Target: a volume per atom of 19.612 Å³, within 0.010 Å³, for HfZnCu2S4 (I-42m). Setting varied: biaxial strain in the (001) plane. Method: r2SCAN in the unnamed plane-wave code. Only the settings -0.8, 0, +0.8 and +1.6 % can be computed.

Starting at +1.6 %, the value is 19.897 Å³. The value so far is too high. Since stretching a crystal usually gives it more volume, the next run uses 0 %, which gives 19.715 Å³. A straight line through the two latest results meets the target near −0.91 %, so the next run uses −0.8 % and gives 19.618 Å³. This matches the target within the tolerance. The search ends here, after three runs.

All runs described above are listed below in the order they were made.

| strain (%) | volume per atom (Å³) |
|---|---|
| 1.6 | 19.897 |
| 0 | 19.715 |
| −0.8 | 19.618 |